Calculations with PET-OMAD-S in UPET determine at which share of Sb replaced by As the volume per atom of GaInBiSb (R3m) reaches 31.60 Å³ within 0.20 Å³. The accessible settings are limited to 0, 25, 50, 75 and 100 %.

A first run at 0 % gives 33.11 Å³. The first run used an extreme setting and gave a value above the target, so only settings on one side remain. The next is 50 %, which gives 31.52 Å³. With 31.52 Å³ at 50 %, the target of 31.60 Å³ is reached after two runs.